Worked solution: matching the density of LaAlO3 (cubic perovskite) by choice of strain along [001] under uniaxial stress

Problem: at which strain along [001] under uniaxial stress does the density of LaAlO3 (cubic perovskite) reach 6.388 g/cm³, within 0.004 g/cm³? I answer this with PBE calculations in VASP. Runs are only possible at 0, +1, +2 and +3 %.

A first run at 0 % yields 6.418 g/cm³. The result is too high. I know that stretching a crystal usually lowers its density, so the next setting is +2 %. It gives 6.359 g/cm³. A straight line through the last two runs reaches the target at about +1.0 %. The nearest available setting is +1 %, which gives 6.389 g/cm³. This satisfies the tolerance, so no further run is needed.